### Minimum direct gap among crystals of space group Cm that contain oxygen

The question was which of 8 crystals of space group Cm that contain oxygen had a minimum direct gap of 2.838 eV, within 0.030 eV. The minimum direct gap was calculated for one candidate at a time with vdW-DF2 in SIESTA. The volume per atom of each candidate, known from earlier calculations, was as follows.

```json
[
  {"candidate": "SrZrO3", "volume per atom (Å³)": 16.1},
  {"candidate": "ZrTiPb2O6", "volume per atom (Å³)": 15.0},
  {"candidate": "MgZrO3", "volume per atom (Å³)": 13.0},
  {"candidate": "ZrHfPb2O6", "volume per atom (Å³)": 15.6},
  {"candidate": "Mg3Zn5O8", "volume per atom (Å³)": 13.5},
  {"candidate": "Zr2HfGeO8", "volume per atom (Å³)": 14.4},
  {"candidate": "CaZrO3", "volume per atom (Å³)": 14.1},
  {"candidate": "HfTi2GeO8", "volume per atom (Å³)": 12.9}
]
```

In earlier results for crystals of space group Cm that contain oxygen, those with a larger volume per atom tended to have a larger minimum direct gap. Candidates were chosen with this in mind. The search began with SrZrO3, which gave 3.486 eV. A candidate with a smaller volume per atom was needed because the result was too high. Zr2HfGeO8, with 14.4 Å³, gave 2.751 eV. The value lay below the target, so ZrTiPb2O6, with a larger volume per atom (15.0 Å³), followed. It gave 2.823 eV. As this crystal met the target of 2.838 eV, it was taken as the result of the search.